The question is at which share of In replaced by Al the density of AgInTe2 (I-42d) reaches 5.40 g/cm³, within 0.03 g/cm³. I answered it with calculations using PET-OMat-S in UPET 0.3.1. Runs were only possible at 0, 25, 50, 75 and 100 %, so the answer is limited to those points.

A first run at 100 % yields 5.15 g/cm³. With the first run at the end of the range already too low, the search could only move one way. Running 75 % gave 5.29 g/cm³. Based on a straight line through the previous two runs, about 55 % should do it. Running at 50 %, the nearest option, gives 5.42 g/cm³. That is within tolerance of the target, so the search stops here.